**Candidates from crystals that contain chlorine for a given minimum direct gap**

Using CP2K 2026.2 with optB88-vdW, candidates among 10 crystals that contain chlorine are calculated one by one until one has a minimum direct gap of 1.69 eV, within 0.10 eV. Structures used here were first relaxed at the PBEsol level.

The mean atomic mass, already known, is listed for each candidate:

```
candidate	structure	mean atomic mass (u)
Cs2HfCl6	Fm-3m	73.0
Cs2Pb2Br3Cl3	P-4m2	102.6
LiAuCl2	P4/mmm	68.7
Ba10Br4N5Cl	R-3m	89.9
Cs2AgAuCl6	I4/mmm	78.3
NaLi2Sc3N3Cl3	Cm	26.7
LiInCl2	P4/mmm	48.2
LiAgCl2	P4/mmm	46.4
BaClF	P4/nmm	63.9
Li6HS2Cl	C2	14.2
```

Earlier results for crystals that contain chlorine show that those with a higher mean atomic mass mostly have a smaller minimum direct gap. This guides the choice.

1. The first calculation, for LiAgCl2, gives 2.27 eV.
2. The result is above target. Next comes LiInCl2, whose mean atomic mass is higher at 48.2 u, and it gives 2.69 eV.
3. For LiInCl2 the value went the wrong way. The mean atomic mass alone does not decide the outcome. Since the value is too high, a crystal with a higher mean atomic mass is chosen next. This is BaClF, with 63.9 u, and it gives 5.39 eV.
4. Contrary to the guide, BaClF gives a result further from the target. The search goes on with the mean atomic mass as a rough pointer only. To bring the value down, Cs2Pb2Br3Cl3 is chosen (mean atomic mass 102.6 u, higher). Result: 1.73 eV.

Close enough to 1.69 eV, so this crystal is the answer. Stopped after four runs.